Search over biaxial strain in the (100) plane for a chosen in-plane stress of In2NiAu (P2/m)

Using PBE in CP2K, I searched for the biaxial strain in the (100) plane at which In2NiAu (P2/m) has an in-plane stress of 0.94 GPa, to within 0.20 GPa. The available runs cover -1.5, -0.75, +0.75 and +1.5 % and nothing in between.

The first run, at -1.5 %, gives -1.70 GPa.

With the value too low, I used what is known from physics: more stretching needs more tensile stress. That pointed me to +0.75 %, and the run gave 0.83 GPa. This lies close enough to the target of 0.94 GPa, and I stopped after two runs.